Which biaxial strain in the (001) plane brings the density of HfMo3N4 (P2/m) to 10.627 g/cm³, within 0.020 g/cm³? The answer is sought with PBE in VASP 6.6.1. Calculations are available only at the following settings: -3, -2, -1 and 0 %.

The search begins at 0 %, with a result of 10.310 g/cm³. So far the result is too low. It is known that stretching a crystal usually lowers its density. The search therefore continues with −2 % and obtains 10.630 g/cm³. This lies within the tolerance of the target, so the search ends after two runs.